In this exercise we ask at which biaxial strain in the (001) plane the in-plane stress of RuS2 (Pa-3) reaches 6.54 GPa, within 0.60 GPa. We answer it with PET-OMat-S calculations in UPET 0.3.1. Keep in mind that results can be obtained for -1.5, -0.75, +0.75 and +1.5 % only, so those are the settings we can check.

At +0.75 %, the first calculation gives 3.15 GPa.

The current value is too low, and more stretching needs more tensile stress. Both together point to +1.5 % as the next setting. Running it gives 6.13 GPa. This is within the tolerance, so the search ends here.